Finding the share of Nb replaced by Ag at which the lattice parameter a of Nb (bcc) is 3.2170 Å, within 0.0080 Å, took several LDA calculations in SIESTA 5.4.2, which I describe below. I should add that I can only run the calculations at 0, 25, 50 and 75 % and at nothing in between.

To begin with I tried 25 %, which gave 3.2452 Å.
Since the result was too high and one point alone gives no direction, I added a run at 0 %, which came out at 3.2542 Å.
The change went the wrong way, so I turned around and ran 50 %. That gave 3.2399 Å.
Going on in the same direction, to 75 %, seemed the natural next step, since the last one had not gone far enough. The result there was 3.2005 Å.
The search ended without a match. The target of 3.2170 Å lies between the results for the neighbouring settings 50 % and 75 %, but neither comes within the tolerance. 75 % is the closer one, giving 3.2005 Å. Interpolating linearly between the two, the target would be reached at about 65 %.